The question addressed here is what strain along [0001] under uniaxial stress gives Hf2WMo3N6 (P3m1) a mean nearest-neighbour distance of 2.1833 Å, allowing a deviation of 0.0005 Å. It is answered by calculations with PET-OMAD-S in UPET. Calculations are available only at -1.6, -0.8, 0, +0.8 and +1.6 %.

The first run, at −1.6 %, gives 2.1809 Å.

The result up to this point is too low. Given that stretching a crystal usually moves its atoms apart, the setting −0.8 % is taken next, and it gives 2.1832 Å. This result is close enough to the target, within the stated tolerance, and the search ends at this point.